### Matching a wanted Drude plasma energy within a set of crystals with the Heusler structure that contain silver

Among 8 crystals with the Heusler structure that contain silver, a crystal with a Drude plasma energy of 8.058 eV, within 0.090 eV, is sought. The candidates are calculated individually with PBE in GPAW. The Fermi velocity of each candidate is known from earlier calculations and is listed below.

```
candidate  mean Fermi velocity (×10⁵ m/s)
ScInAg2                             6.091
CdAg2Ge                             9.491
Co2AgSn                             2.731
Li2AgSn                            10.413
Ni2AgSn                             6.064
LiAg2Ge                             9.779
ScAlAg2                             6.008
Al2CuAg                             9.175
```

Earlier results for crystals with the Heusler structure that contain silver show that those with a higher Fermi velocity mostly also have a higher Drude plasma energy. This relation guides the choice of the next candidate. Co2AgSn is calculated first. Its Drude plasma energy is 5.290 eV. The value lies below the target. Moving to a higher Fermi velocity, the next choice is Al2CuAg (Fermi velocity: 9.175 ×10⁵ m/s), with the result 8.020 eV. Since the value is sufficiently close to the target of 8.058 eV, this is the crystal that was being looked for. The search required two runs.